This workflow looks for the pressure that brings the density of Cu2AgSn (R-3m) to 9.435 g/cm³, with a tolerance of 0.020 g/cm³. The calculations use PET-MAD-S 1.6 in UPET 0.3.1. No run can be made at settings other than 0, 1.5, 3 and 4.5 GPa.

The search starts at 0 GPa, where the result is 9.298 g/cm³. Because pressure raises the density, and the value so far is too low, the workflow moves to 3 GPa. This run gives 9.575 g/cm³.

From the last two runs, a linear estimate puts the target at about 1.5 GPa. The run is made at 1.5 GPa, the nearest available setting, and gives 9.439 g/cm³. With this result inside the tolerance, the workflow stops, having used three runs in total.